**Finding the biaxial strain in the (11-20) plane that gives ZnS (P6_3mc) the wanted minimum direct gap**

The goal is a minimum direct gap of 2.05 eV for ZnS (P6_3mc), within 0.01 eV. We vary the biaxial strain in the (11-20) plane and calculate each setting with vdW-DF-C09 in SIESTA 5.4.2. We can run the calculations only at -0.8, 0, +0.8 and +1.6 %.

The first run, at 0 %, gives 2.26 eV.

The value is too high. With only one run we cannot tell the direction, so a second run at +0.8 % follows and gives 2.16 eV.

A straight line through the last two points meets the target at roughly +1.68 %. At +1.6 %, the nearest setting, we get 2.05 eV.

This meets the target of 2.05 eV within the tolerance, which ends the search after three runs.

The table gives the full list of runs in the order in which they were made.

| strain (%) | minimum direct gap (eV) |
|---|---|
| 0 | 2.26 |
| 0.8 | 2.16 |
| 1.6 | 2.05 |